Runs with PBE in SIESTA are used to find the pressure at which AlGa3O6 (Cm) has a volume per atom of 10.32 Å³, to within 0.03 Å³. Calculations are available only at the following settings: 0, 2.5, 5, 7.5 and 10 GPa.

At 10 GPa, the first run yields 10.06 Å³. Because pressure lowers the volume per atom, a value that is too low points the search towards 7.5 GPa, where the result is 10.20 Å³. A straight line through the last two runs reaches the target at about 5.4 GPa. The nearest available setting is 5 GPa, which gives 10.34 Å³. The result agrees with the target of 10.32 Å³ within the tolerance, so the search stops here.